# Selecting among crystals that contain copper by their maximum zone-centre phonon frequency without LO shift

Among 10 crystals that contain copper, we look for one with a maximum zone-centre phonon frequency without LO shift of 329.5 cm⁻¹, within 10.0 cm⁻¹, calculating the maximum zone-centre phonon frequency without LO shift with PBE in GPAW for one candidate at a time.

The table below gives the mean atomic mass of each candidate, which is known beforehand.

```
candidate   structure  mean atomic mass (u)
CaCuF3           P2/m                    32
Cu2IBr         Pmc2_1                    83
Ta2Cu          P4/mmm                   142
AlCu             Pmmn                    45
NiCu3          I4/mmm                    62
FeCu3      Cu3Au type                    62
NaCuHg          P-6m2                    96
GaCuSe2         I-42d                    73
CuBr         wurtzite                    72
Li3Cu      Cu3Au type                    21
```

Earlier results for crystals that contain copper show that those with a higher mean atomic mass mostly have a lower maximum zone-centre phonon frequency without LO shift, and we use this to guide the choice among them.

1. We begin with GaCuSe2, whose maximum zone-centre phonon frequency without LO shift comes out at 235.3 cm⁻¹.
2. To bring the result up, we pick a crystal with a lower mean atomic mass, namely AlCu (45 u), and obtain 332.3 cm⁻¹.

The result falls within the tolerance, so this is the crystal the search was after.